Target: an in-plane stress of -2.269 GPa for BaCaAl7Ga (P2), within 0.200 GPa. Setting: biaxial strain in the (010) plane. Method: PBE in GPAW 26.7.0. Calculations are available only at -2, -1, +1 and +2 %.

At -1 %, the result is -1.046 GPa.

So far the value is too high. The next setting is -2 %, chosen because more stretching needs more tensile stress. It gives -2.174 GPa.

The result lies within the tolerance. The search ends after two runs.